To determine which of 13 crystals that contain gallium has a band gap of 3.46 eV (tolerance 0.20 eV), successive LDA calculations were performed in VASP, one candidate at a time.

Prior calculations have established the volume per atom of all the candidates, and we summarise them as follows.

| candidate | volume per atom (Å³) |
|---|---|
| AlGaAg2O4 (R-3m) | 11.096 |
| Al2Ga2P3N (Amm2) | 17.283 |
| Al2GaN3 (P6_3mc) | 10.545 |
| GaRu3 (I4/mmm) | 13.255 |
| NaZn2Ga2 (I4/mmm) | 17.555 |
| AlGa2P3 (Cm) | 19.816 |
| GaAl3N4 (P3m1) | 10.483 |
| Ga3InO6 (R3) | 10.141 |
| GaNO4 (P3_121) | 9.605 |
| Ga2PdSi2 (P-3m1) | 16.822 |
| GaInAs2 (R3m) | 24.779 |
| La2AlGaO6 (C2/m) | 10.960 |
| Lu6AlGaO12 (R-3) | 12.187 |

The selection relied on a trend seen in earlier results for crystals that contain gallium, in which a larger volume per atom usually accompanies a smaller band gap.

The initial candidate was NaZn2Ga2, whose band gap came out at 0.00 eV. The result lies below the target. The next candidate, GaNO4, has a smaller volume per atom (9.605 Å³) and gave 4.04 eV. A straight line through the last two results places the target at a volume per atom of about 10.746 Å³. Of the remaining candidates, Al2GaN3 (10.545 Å³) comes closest, and it gave 3.39 eV. This crystal thus satisfies the target of 3.46 eV and concludes the search.